This part looks for a crystal among 10 crystals of the WC type whose elastic constant C11 is 407 GPa, with a tolerance of 10 GPa. Candidates are calculated one after the other with SevenNet-0, using SevenNet 0.13.0.

Earlier calculations give the formation energy for every candidate, as shown in the following table.

| candidate | formation energy (eV/atom) |
|---|---|
| RuW | -0.008 |
| WN | -0.210 |
| NbN | -0.987 |
| NiPd | 0.068 |
| NbNi | 0.074 |
| MoC | -0.077 |
| CoRh | 0.083 |
| CuAg | 0.126 |
| CuRh | 0.066 |
| CoCu | 0.136 |

Earlier results for crystals of the WC type show that those with a higher formation energy mostly have a lower value of the elastic constant C11. This was used to guide the choice of candidates. The first candidate is RuW, and its elastic constant C11 comes out as 271 GPa. Since the result is below the target, a crystal with a lower formation energy is chosen next. This is WN, whose formation energy is -0.210 eV/atom, and it gives 552 GPa. The last two results give a straight line. The target lies at a formation energy of about -0.106 eV/atom. Of the candidates left, MoC is closest (-0.077 eV/atom). It gives 469 GPa. At this point the search has to end. The results so far, read together with the rule we followed, point to a formation energy somewhere between -0.077 eV/atom and -0.008 eV/atom, but there is no candidate left to try in that interval. Of the three runs, the one for MoC came nearest, giving 469 GPa.